### Finding a target minimum direct gap among crystals that contain lead

To find which of 14 crystals that contain lead reaches a minimum direct gap of 0.95 eV within 0.10 eV, the minimum direct gap is calculated for one candidate after another with PBE in FLEUR. Before these calculations, all structures were relaxed with PBEsol.

The table below lists the mean atomic mass already known for each candidate.

```
candidate,mean atomic mass (u)
ZnSnPbCl6 (P312),67
PbZrO3 (P4mm),69
Ba2PbO4 (I4/mmm),78
Cs2CdPbCl6 (P4/mmm),80
Pb3SeS2 (P-3m1),127
BaHf2PbO6 (Amm2),80
Ru2Pb3 (P-4c2),165
CdPbS2 (R-3m),96
ScTaPb2O6 (Fm-3m),74
SrZr2PbO6 (Fm-3m),57
SrTi2PbO6 (P4/mmm),49
CaPbS2 (R-3m),78
Pb2TeSe (P3m1),155
Ca2PbF6 (P-3m1),45
```

Earlier results for crystals that contain lead show that those with a higher mean atomic mass mostly have a smaller minimum direct gap. This guides the choice.

The first candidate is CdPbS2, with a calculated minimum direct gap of 1.16 eV. The value is above the target, so Pb2TeSe comes next. Its mean atomic mass, 155 u, is higher, and its result is 0.89 eV. It matches the target of 0.95 eV. Search complete after two runs.